This entry searches 11 crystals that contain tellurium for a formation energy of -1.802 eV/atom within 0.020 eV/atom, calculating one candidate at a time by LDA in GPAW. For every candidate I already have the mean atomic mass, as the following table shows.

```
candidate           mean atomic mass (u)
NbCu3Te4 (P-43m)                   99.24
ZnBeTeSe (P3m1)                    70.24
Zn3TeS2 (P3m1)                     64.64
HgZnTe2 (P6_3mc)                  130.29
SnPbTe2 (R-3m)                    145.28
Ag2HgSiTe4 (I-42m)                119.35
WTeS (R3m)                        114.50
SrPtTeO6 (P312)                    56.25
YInAg2Te4 (P222_1)                116.23
Cr3Te (Fm-3m)                      70.90
ZnBeCdTe3 (P3m1)                   94.93
```

Earlier results for crystals that contain tellurium show that those with a higher mean atomic mass mostly have a higher formation energy, and I use this to guide the choice. Beginning with ZnBeCdTe3, I get -0.321 eV/atom. The value exceeds the target. Next comes SrPtTeO6, with a lower mean atomic mass of 56.25 u, and it gives -1.799 eV/atom. This is the crystal I was looking for.